At what share of Sc replaced by Al does the elastic constant C11 of Sc3BiO6 (R3) reach 303.78 GPa, to within 4.00 GPa? We answer this with calculations using PBEsol in VASP 6.6.1. We are restricted to the settings 0, 33.3, 66.7 and 100 %, and no other runs can be performed.

At 100 %, the starting point, the result is 358.95 GPa. The first run sat at the very edge of the available settings, and its value came out too high. That leaves only one direction in which to move, so the next run uses 33.3 %. The result is 302.27 GPa. The result is within the tolerance of the target, so we stop here, having made two runs. By interpolation between the runs, the exact target of 303.78 GPa corresponds to about 35.1 %.